How the minimum direct gap of AlGaIn2O6 (P-6m2) responds to pressure

We seek the pressure for which the minimum direct gap of AlGaIn2O6 (P-6m2) equals 4.219 eV within 0.020 eV. The calculations are done with HSE06@PBE using GPAW 26.7.0. The atomic positions and cell shapes were taken from a prior LDA relaxation. Calculations could be carried out at 0, 2, 4 and 8 GPa and at no other settings.

Run one is at 0 GPa, with a result of 4.057 eV.

Since the first setting lies at one end of the range, a result that is too low leaves only one side open. The search moves to 2 GPa. This run gives 4.144 eV.

A linear estimate from the last two points puts the target near 3.7 GPa. We run at 4 GPa, the closest setting available. The result is 4.227 eV.

The result falls within the tolerance. In total, the search took three runs.